## The biaxial strain in the (001) plane at which Ti2PdIrSi4 (Pm) reaches the wanted in-plane stress

The in-plane stress of Ti2PdIrSi4 (Pm) should come to 1.740 GPa, within 0.200 GPa. I searched for the biaxial strain in the (001) plane that does this, using r2SCAN in VASP 6.6.1. The calculations can only be done at -3, -1.5, +1.5 and +3 %, so those are the values to pick from.

I started at +3 %. That gave 2.296 GPa.

We are too high at this point. It is known that more stretching needs more tensile stress. That points to −1.5 %, which gives −1.653 GPa.

The target sits between what −1.5 % and +3 % gave. A run at +1.5 %, between them, gave 1.690 GPa.

This lies within the tolerance of the target. The search took three runs.